**Data for crystals that contain tin: locating a given minimum direct gap**

Calculations with r2SCANh in VASP 6.6.1 are used to find, among 8 crystals that contain tin, one whose minimum direct gap is 3.547 eV within 0.100 eV. Candidates are taken one at a time. All crystal structures were relaxed beforehand with PBE. The mean atomic mass of each candidate is already known and is listed below.

```
candidate   structure  mean atomic mass (u)
GeSnO3           Amm2                    48
Sr2TiSnO6        I4/m                    44
TiSnPb2O6        P4mm                    68
ZnSnAs2         I-42d                    83
Rb2SrSnBr6     P2_1/c                    86
Cs2SnI5Cl        I4mm                   117
SnSiO4           P6_3                    35
Si7Sn           P-43m                    39
```

Earlier results for crystals that contain tin show that those with a higher mean atomic mass mostly have a smaller minimum direct gap. This trend, which holds for crystals that contain tin, guides the choice of candidates. The search starts with Cs2SnI5Cl, which gives 1.209 eV. That falls short, so the next candidate is TiSnPb2O6, with a lower mean atomic mass of 68 u. The calculation gives 3.538 eV. The crystal sought has therefore been found, after two runs.